We look for a crystal among 10 point defects in crystals that contain zinc with a change in volume per atom of 1.10 %. A deviation of up to 0.10 % is accepted. Each candidate is calculated separately with LAMMPS 22 Jul 2025 at the rigid-ion Morse level. Earlier calculations cover the distance to the site's neighbours of each candidate. The values are collected in this table.

| candidate | crystal structure | defect | mean distance to neighbours (Å) |
|---|---|---|---|
| MgZnSnO4 | Imma | Ge-doped, cell of 28 atoms | 1.73 |
| ZnSi2SnO7 | C2 | Ge-doped, cell of 33 atoms | 1.72 |
| ZnSnO3 | R3c | Ge-doped, cell of 40 atoms | 1.93 |
| ZnSiO3 | R-3 | 7.14% Sn | 1.99 |
| Mg3ZnGe2O8 | R-3m | Si-doped, cell of 28 atoms | 1.63 |
| MgZn2O3 | P3m1 | Ni-doped, cell of 36 atoms | 1.98 |
| Mg3ZnSn2O8 | R-3m | Ge-doped, cell of 28 atoms | 1.73 |
| Mg3Zn5O8 | Amm2 | 10% Ni | 1.98 |
| MgZn3O4 | P3m1 | Mn-doped, cell of 32 atoms | 2.05 |
| MgZn4O5 | R3m | Mn-doped, cell of 30 atoms | 2.06 |

In earlier results for point defects in crystals that contain zinc, candidates whose distance to the site's neighbours is larger mostly have a change in volume per atom that is larger. We rely on this when choosing.

For Ge-doped Mg3ZnSn2O8, the first candidate, we get −2.41 %. This is too low. So we pick a crystal with a larger distance to the site's neighbours: Mn-doped MgZn4O5, at 2.06 Å. It gives 1.15 %. This is the crystal the search was after. It took two runs to find it.